Matching a required elastic constant C11 within a set of crystals of four elements

The objective was an elastic constant C11 of 214 GPa, within 10 GPa, from one of 8 crystals of four elements. Candidates were calculated one after another in SevenNet with SevenNet-l3i5.

From earlier calculations, the mean nearest-neighbour distance was available for every candidate:

```
candidate,structure,mean nearest-neighbour distance (Å)
Hf2TiN2O,I4/mmm,2.2019
CdSnSeS,R3m,2.8470
Zn3Cd2Te2S3,R3m,2.4806
CoIrRu2Si8,R3m,2.3810
LiAlFe4Se8,F-43m,2.4245
TaAlWMo,F-43m,2.7478
ZrHfWN3,P3m1,2.1951
Zn4TeSeS2,P-4m2,2.4392
```

For crystals of four elements, earlier results indicated that the elastic constant C11 was mostly lower where the mean nearest-neighbour distance was larger. The search made use of this.

1. ZrHfWN3 was calculated first. Its elastic constant C11 came out at 416 GPa.
2. Since the value exceeded the target, TaAlWMo was chosen for its larger mean nearest-neighbour distance of 2.7478 Å. The result was 261 GPa.
3. With the result too high, the search moved to a larger mean nearest-neighbour distance: CdSnSeS (2.8470 Å), which gave 80 GPa.

The search was closed after three runs with no crystal found. The guiding rule and the results placed the required mean nearest-neighbour distance between 2.7478 Å and 2.8470 Å. No remaining candidate had a mean nearest-neighbour distance in that interval. The nearest value recorded was 261 GPa, for TaAlWMo.